Among 12 crystals that contain indium, we look for one whose band gap comes to 1.56 eV, allowing 0.09 eV either way. We calculate the band gap with r2SCAN in VASP 6.6.1, one crystal at a time. Before these calculations, the crystal structures had been relaxed with PBEsol.

For each candidate, the mean atomic mass is already available. The table below lists it.

```
candidate          mean atomic mass (u)
Ga4InAsP4 (R3m)                   59.25
InTe (I4/mcm)                    121.21
Ga3In2As5 (R3m)                   81.34
LaIn2BiO6 (R32)                   67.35
YIn2N3 (P-3m1)                    60.09
In2SbAs (R3m)                    106.58
ScIn3N4 (Cm)                      55.68
YScIn2N4 (R3m)                    52.44
AlGaIn2As3P (Pm)                  72.76
ScTaIn2As2 (F222)                100.90
In2BiSbSe4 (C2/m)                109.53
NbInO4 (Cmmm)                     45.29
```

Earlier calculations on crystals that contain indium show a trend that guides our choice: crystals of this kind with a higher mean atomic mass mostly have a smaller band gap.

To begin, we calculate NbInO4 and obtain a band gap of 2.52 eV.

The result is above the target. Moving to a higher mean atomic mass leads to AlGaIn2As3P, whose mean atomic mass is 72.76 u. The calculation gives 1.01 eV.

A straight line through the last two results puts the target at a mean atomic mass of about 62.75 u. Of the candidates left, YIn2N3 comes nearest, with 60.09 u, and it gives 1.44 eV.

From a straight line through the two most recent results, we aim for a mean atomic mass of about 56.55 u. The nearest candidate left is ScIn3N4, at 55.68 u, and the calculation gives 1.11 eV.

The result for ScIn3N4 does not follow the rule of thumb and moves away from the target. So we should not rely on the mean atomic mass alone. The search continues. Since the value is too low, a crystal with a lower mean atomic mass is chosen next. This is YScIn2N4, with 52.44 u, and it gives 1.55 eV.

That is within the tolerance, which means we have found the crystal we wanted.